A hunt through crystals of four elements for a given band gap

The search covers 9 crystals of four elements. The goal is a band gap of 0.27 eV, within 0.04 eV. One by one, candidates get a PBEsol calculation in GPAW 26.7.0. These calculations start from structures that were already relaxed with r2SCAN. For each candidate, the table shows its known mean atomic mass.

| candidate | structure | mean atomic mass (u) |
|---|---|---|
| TaNbAsP | Cm | 94.94 |
| SnPbTeSe | P4/mmm | 133.12 |
| YSc2In2N5 | Cmcm | 47.85 |
| HfSnS3O | Cm | 68.23 |
| Ta5NbC2N4 | Cm | 89.81 |
| BeAg2SnS4 | I-4 | 58.96 |
| ScAlBi2O6 | P4/mmm | 58.59 |
| NaPb2BiO6 | P4mm | 74.24 |
| Cd2Ge2N3Cl3 | R3 | 51.85 |

Earlier results for crystals of four elements show a pattern. Those with a higher mean atomic mass mostly have a smaller band gap. This guides the choice of the next candidate. For YSc2In2N5, the first candidate, the band gap is 0.86 eV. That is too high. So the next crystal should have a higher mean atomic mass. We pick Ta5NbC2N4, with 89.81 u. It gives 0.00 eV. A straight line through the last two results puts the target at a mean atomic mass of about 76.64 u. Of the crystals left, NaPb2BiO6 comes closest, at 74.24 u. It gives 0.29 eV. So the search has found its crystal. It took three runs.